# Crystals that contain palladium screened by volume per atom

Among 12 crystals that contain palladium, one with a volume per atom of 19.9 Å³, within 0.4 Å³, was sought. Each candidate was calculated in turn with vdW-DF-C09 in SIESTA. The following table lists the mean atomic mass of each candidate, which was known before any calculation.

```
candidate,structure,mean atomic mass (u)
PdSn4,Ccce,116.3
PdPt,P4/mmm,150.8
Co2NiPd,Pmm2,70.7
PdBi,NiAs type,157.7
Pd3Pt2IrGe3,Pm,124.4
NiPdRuSi6,P3m1,48.3
Na2PdF4,P2_1/c,32.6
CaPd2,cubic Laves,84.3
PdBi2,I4/mmm,174.8
PdIrGe,Pm,123.8
NiAg2PdSn4,P-3m1,107.0
NiAu2PdSn4,P-3m1,129.2
```

The choice of the next candidate was guided by earlier results for crystals that contain palladium: in these, a higher mean atomic mass was mostly found together with a larger volume per atom. Co2NiPd was taken as the first candidate. Its volume per atom was 11.7 Å³. This was too low, so a crystal with a higher mean atomic mass came next: PdPt, with a mean atomic mass of 150.8 u. It gave 14.8 Å³. The result was below the target, and the next candidate was chosen with a higher mean atomic mass. This was PdBi2 (174.8 u), which gave 24.6 Å³. A straight line through the last two results put the target at a mean atomic mass of about 163.3 u. Of the crystals left, PdBi came nearest (157.7 u), and it gave 22.6 Å³. The search closed without a result. From the values obtained and the rule that guided the choice of candidates, the mean atomic mass sought lay between 150.8 u and 157.7 u. Of the candidates still untried, none fell between these limits. Among the crystals computed, PdBi was closest, at 22.6 Å³.